This entry searches 11 crystals of three elements for a volume per atom of 24.9 Å³ within 0.6 Å³, calculating one candidate at a time by LDA in VASP 6.6.1. The mean atomic mass of each candidate is already known and is listed below.

| candidate | structure | mean atomic mass (u) |
|---|---|---|
| CoSb6Te2 | P-62m | 116 |
| CuInS2 | R-3m | 61 |
| CaCo2O4 | Cmcm | 32 |
| In2CdTe4 | I-4 | 122 |
| HfTiN2 | P-6m2 | 64 |
| LaPd2As2 | I4/mmm | 100 |
| V6CN2 | P-31m | 38 |
| NiPdSn2 | Pmn2_1 | 101 |
| SrNbO3 | P4/mbm | 46 |
| Co2PdSi3 | P4mm | 51 |
| MgGeAs2 | I-42d | 62 |

I choose candidates with the help of earlier results for crystals of three elements: in these, the mean atomic mass and the volume per atom mostly rise together, so a higher mean atomic mass points to a larger volume per atom.

The first candidate is V6CN2, and its volume per atom comes out as 10.2 Å³. The value falls short of the target. Next comes LaPd2As2, with a higher mean atomic mass of 100 u, and it gives 18.7 Å³. Too low. I therefore pick In2CdTe4, whose mean atomic mass is higher at 122 u, and obtain 33.4 Å³. The linear estimate through the last two points is a mean atomic mass of 109 u. The nearest candidate still open is CoSb6Te2, with 116 u. The result is 25.3 Å³. The search is complete after four runs, since this is the crystal sought.